Task: find the pressure that gave NbWCN (P3m1) a volume per atom of 10.61 Å³, to within 0.02 Å³. The calculations were done with PBEsol in VASP. Calculations were limited to the settings 0, 3, 6, 9 and 12 GPa.

At 3 GPa, the first calculation gave 10.50 Å³. Given a value that was too low, and given that pressure lowers the volume per atom, the search moved to 0 GPa. The calculation returned 10.60 Å³. This fell within the tolerance, so the search was complete after two runs.